Among 10 crystals of space group P-31m, a crystal is sought with a density of 7.6 g/cm³, within a tolerance of 0.1 g/cm³. The density of each candidate is calculated in turn with PBEsol, using GPAW.

Each candidate is listed below with its mean atomic mass, which does not need to be calculated.

| candidate | mean atomic mass (u) |
|---|---|
| Zr6C5N | 52 |
| SrSb2O6 | 47 |
| CdSb2O6 | 50 |
| SrAs2S6 | 48 |
| SrPbSb4O12 | 54 |
| CuAuSn2 | 124 |
| CaSb2O6 | 42 |
| BaSb2O6 | 53 |
| Nb6PC5 | 54 |
| CaIr2O6 | 58 |

The choice is guided by a trend in earlier results for crystals of space group P-31m: those with a higher mean atomic mass mostly show a higher density.

The first candidate is CdSb2O6, for which the density comes out as 6.5 g/cm³.

Since the value falls short of the target, the next candidate should have a higher mean atomic mass. The choice falls on CaIr2O6 (58 u), which gives 7.6 g/cm³.

The result matches the target of 7.6 g/cm³, so this crystal is the one sought.